For WMoTe4 (single layer), the question is at which biaxial strain in its plane the ionisation energy reaches 4.75 eV, within 0.01 eV. Calculations with PBE in Quantum ESPRESSO 7.5 answer it one run at a time. These calculations start from structures that had already been relaxed, using LDA rather than the method applied here. Only the following settings can be computed: -1.5, -0.75, 0, +0.75 and +1.5 %.

The search opens at 0 %, with a result of 4.72 eV. That is too low, and a single run does not show which way to move, so a second run is made at +1.5 %. It gives 4.78 eV. A linear estimate from the last two runs puts the target near +0.75 %. The nearest setting we can use is +0.75 %, and it yields 4.75 eV. The value now falls within the accepted range around the target, so the search is complete after three runs.